The question is which of 13 films with (010) faces has an ionisation energy of 6.319 eV, within 0.070 eV. We calculate the ionisation energy with LDA in CP2K, one candidate at a time.

Below are the values of band gap for all candidates, as obtained in earlier calculations.

| candidate | crystal structure | film | band gap (eV) |
|---|---|---|---|
| ZnBi(010) | Pbca | 7.9 Å | 0.22 |
| K3S2Cl3O7(010) | – | 8 Å, S at the surface | 3.34 |
| AlB2N3(010) | Cm | 6.6 Å | 2.32 |
| Ga3As2P(010) | Imm2 | 11.8 Å | 0.87 |
| Ge2TeS(010) | Cm | 8.0 Å | 0.78 |
| Ga2S3(010) | Cc | 12.6 Å | 1.79 |
| SnPb4Se5(010) | R-3m | 8.6 Å | 0.70 |
| AlIn2SbP2(010) | Imm2 | 8.6 Å | 0.56 |
| Zn3Hg2SeS4(010) | Imm2 | 4.0 Å | 1.55 |
| Si2Ge3Sn(010) | Imm2 | 12.0 Å, H-capped | 0.63 |
| ZnCdSe2(010) | Pmc2_1 | 21.6 Å | 1.04 |
| Ga2In3As2P3(010) | Imm2 | 8.1 Å | 0.90 |
| TiSnO4(010) | Cmmm | 6.7 Å | 2.45 |

We let earlier results guide the search. For films with (010) faces, those with a larger band gap have mostly shown a higher ionisation energy. Our first calculation was for AlIn2SbP2(010). Its ionisation energy is 4.795 eV. The target lies higher, so we went to a crystal with a larger band gap: Ga2S3(010), at 1.79 eV, which gives 6.346 eV. This is within the tolerance, so this crystal is the one sought.